## Finding a wanted formation energy among crystals of two elements

The question is which of 9 crystals of two elements has a formation energy of -2.693 eV/atom, within 0.100 eV/atom. I calculated the formation energy for one candidate at a time, with PBE+D3(BJ) in the unnamed plane-wave code.

Each candidate's mean atomic mass is already available. I list them below.

| candidate | mean atomic mass (u) |
|---|---|
| SbO2 (C2/c) | 51 |
| CsH (rock salt) | 67 |
| KF (CsCl type) | 29 |
| SrO (zinc blende) | 52 |
| PbSe (Cmcm) | 143 |
| IrAl (CsCl type) | 110 |
| PbTe (zinc blende) | 167 |
| InSb (Cmcm) | 118 |
| NaCl (zinc blende) | 29 |

Among crystals of two elements, a higher mean atomic mass mostly goes with a higher formation energy. That is what earlier results show. It guided my choice here. I started with PbSe, which gives -0.518 eV/atom. That is too high. So the next candidate has a lower mean atomic mass: KF, at 29 u. It gives -2.730 eV/atom. That matches the target of -2.693 eV/atom. The search ends with this crystal, after two runs.